Choice of biaxial strain in the (11-20) plane for a target strain normal to the plane in MgNi3O4 (Pm-3m)

We look for the biaxial strain in the (11-20) plane at which MgNi3O4 (Pm-3m) has a strain normal to the plane of 2.336 %, within 0.200 %. The runs use PBEsol in VASP 6.6.1. Only the following settings are available for calculation: -2.4, -1.2, +1.2 and +2.4 %.

A first calculation at -1.2 % returns 1.100 %. The value so far is too low. Since a crystal that is stretched in a plane usually gets thinner across it, the next run uses -2.4 %. It gives 2.282 %. The deviation from the target 2.336 % is within the tolerance. The search ends here.